Target: a mean nearest-neighbour distance of 2.681 Å, within 0.050 Å, among 17 crystals that contain tin. Calculations run one candidate at a time, with rVV10 in Quantum ESPRESSO. Each candidate is listed with its mean atomic mass, which is already known.

\begin{tabular}{lr}
\hline
candidate & mean atomic mass (u) \\
\hline
SnO (P4/nmm) & 67 \\
SnBiSbTe4 (R3m) & 137 \\
SiSn (R3m) & 73 \\
SnSb2Te4 (R-3m) & 125 \\
Sn2AsBr (Amm2) & 98 \\
MgSnS2 (P4/nmm) & 52 \\
ScSn2SbTe5 (P3m1) & 116 \\
GeSnSeS (Pm) & 76 \\
SnSiO4 (Cmmm) & 35 \\
GeSnSe2 (Pmc2\_1) & 87 \\
ScGeSnSbTe5 (P3m1) & 111 \\
SnBiSbSe4 (R3m) & 109 \\
SnAs2H22C16Br6F2 (P-1) & 20 \\
GeSnTeSe (Pm) & 99 \\
NbSn3S8 (P-3m1) & 59 \\
SnCl4 (P2/c) & 52 \\
Cd3SnTe2Se2 (Pm) & 109 \\
\hline
\end{tabular}

Among crystals that contain tin, a higher mean atomic mass has mostly gone with a larger mean nearest-neighbour distance in earlier results, so that guides which candidate to try.

The search begins with SnBiSbSe4, whose mean nearest-neighbour distance is 2.945 Å. The value lies above the target. A lower mean atomic mass is called for, and GeSnSe2, at 87 u, gives 2.656 Å. Close enough to 2.681 Å, so this crystal is the one looked for.